This section looks for the pressure that brings the basal-plane product of resistivity and mean free path of TiB2 (P6/mmm) to 20.80 ×10⁻¹⁶ Ω m² within 0.02 ×10⁻¹⁶ Ω m². Each run is an r2SCAN calculation in the unnamed code. You can pick from 0, 1.5, 3 and 4.5 GPa, and no other settings are possible for the runs.

At 0 GPa, our first calculation gives 21.09 ×10⁻¹⁶ Ω m². The first run, at the outermost setting, gave a value that is too high. With that, the search can only move in one direction. Next comes 3 GPa, with a result of 20.73 ×10⁻¹⁶ Ω m².

The target lies between the results at 0 GPa and 3 GPa, so we try 1.5 GPa, which lies in between. It gives 20.81 ×10⁻¹⁶ Ω m². We stop at 1.5 GPa, where the value of 20.81 ×10⁻¹⁶ Ω m² meets the target. In total we made three runs.